The question is this. At what biaxial strain in the (100) plane does the volume per atom of Mn2ZnCdSe4 (Pm) reach 26.942 Å³, within 0.070 Å³? We answer it with MACE-MPA-0 calculations in MACE 0.3.16. The available settings are -1.5, 0, +1.5 and +3 %. No others can be run.

We start at +3 %. The result is 27.454 Å³.

So far the value is too high. Since stretching a crystal usually gives it more volume, the search moves to +1.5 %. The result is 26.989 Å³.

This is within the tolerance, so the search ends.